This section determines the biaxial strain in the (0001) plane at which La3AgSiS7 (P6_3) has a volume per atom of 22.920 Å³, to within 0.020 Å³, using SevenNet-l3i5 calculations in SevenNet 0.13.0. Only a fixed set of settings could be run, namely -1.5, -1, -0.5 and 0 %.

My first calculation was made at 0 % and gave 23.165 Å³.

The last result was too high, and because stretching a crystal usually gives it more volume, the following run used −0.5 %. It returned 23.036 Å³.

A straight line through the last two runs reaches the target at about −0.95 %. The nearest available setting is −1 %, and it gave 22.913 Å³.

This falls within the tolerance, and the search was complete.